Which of 11 silicon vacancies in crystals that contain germanium has a defect formation energy of 3.48 eV, within 0.05 eV? I calculate the defect formation energy with r2SCAN in GPAW, one candidate at a time. Earlier calculations provide the maximum shift of a host atom for each candidate, as follows.

| candidate | crystal structure | defect | max. shift of a host atom (Å) |
|---|---|---|---|
| Si15Ge | Amm2 | Si vacancy (site 3 of 8), cell of 31 atoms | 0.212 |
| Si11Ge | Pmm2 | Si vacancy (site 5 of 7), cell of 23 atoms | 0.324 |
| Si7Ge | I-42m | Si vacancy (site 1 of 3), cell of 31 atoms | 0.134 |
| Si3Ge | Pm | Si vacancy (site 9 of 9), cell of 23 atoms | 0.319 |
| Si4Ge3 | Cm | Si vacancy (site 2 of 8), cell of 27 atoms | 0.233 |
| Si5Ge3 | Cmm2 | Si vacancy (site 3 of 3), cell of 31 atoms | 0.413 |
| SiGe5 | P-3m1 | Si vacancy, cell of 35 atoms | 0.373 |
| Si5Ge7 | R3 | Si vacancy (site 3 of 5), cell of 23 atoms | 0.279 |
| Li2Ga2SiGe | P-4m2 | Si vacancy, cell of 23 atoms | 2.121 |
| Si10Ge12SnPb | P1 | Si vacancy (site 6 of 10), cell of 23 atoms | 0.533 |
| Si7Ge3 | C2 | Si vacancy (site 3 of 4), cell of 29 atoms | 0.282 |

Earlier results for silicon vacancies in crystals that contain germanium show that those with a larger maximum shift of a host atom mostly have a lower defect formation energy. I used this to choose among the candidates. The Si vacancy in Si7Ge comes first, and its defect formation energy is 3.84 eV. Since the value is above the target, I choose the Si vacancy in Si5Ge3, whose maximum shift of a host atom is larger at 0.413 Å. Its result is 3.52 eV. This is the crystal I was looking for.